Target electron affinity within films that contain strontium

Which of 12 films that contain strontium has an electron affinity of 1.2 eV, within 0.1 eV? The electron affinity is calculated with PBEsol in VASP, one candidate at a time. Candidates and their band gap, known from earlier calculations:

| candidate | crystal structure | film | band gap (eV) |
|---|---|---|---|
| BaSrCuO3(010) | Imm2 | 8.1 Å | 0.7 |
| Sr2CN2Cl2(010) | C2/m | 4.2 Å | 3.3 |
| SrCd2SbAs(11-20) | – | 9 Å, As at the surface | 0.5 |
| Sr4As2O(100) | I4/mmm | 4.8 Å | 0.8 |
| SrLaGaO4(100) | I4mm | 9.6 Å | 2.6 |
| SrSiN2(010) | P2_1/c | 10.9 Å | 2.1 |
| SrCa4O5(010) | C2/m | 5.1 Å | 1.5 |
| Sr2MgH6(10-10) | P-3m1 | 14.1 Å | 1.6 |
| SrMgSe2(110) | P4/mmm | 8.9 Å | 0.9 |
| Sr2LiReO6(100) | I4/m | 11.0 Å | 0.7 |
| SrBi2O6(11-20) | P-31m | 11.2 Å | 0.8 |
| Sr3As4(010) | Fdd2 | 13.3 Å | 0.6 |

Earlier results for films that contain strontium show that those with a larger band gap mostly have a smaller electron affinity. This guides the choice here.

1. SrCd2SbAs(11-20) is run first and yields 3.3 eV.
2. The result exceeds the target, so the search moves to a larger band gap: Sr2MgH6(10-10) (1.6 eV) yields 1.2 eV.

This is the crystal that was sought, and the search ends.